At which biaxial strain in the (001) plane does the volume per atom of Sr2MgIrO6 (Fm-3m) reach 12.1 Å³, within 0.1 Å³? This is determined by calculations with PET-OMat-S in UPET. Only the settings -3.6, -2.4, -1.2 and 0 % are available for calculation.

Starting at 0 %, a value of 12.7 Å³ is found.

Result so far: too high. It is known that stretching a crystal usually gives it more volume. Accordingly, -2.4 % was run next and gave 12.3 Å³.

The last two runs, joined by a straight line, put the target near -3.6 %. At -3.6 %, the nearest available setting, 12.1 Å³ is obtained.

The value is within the tolerance, and the search was stopped here, after three runs.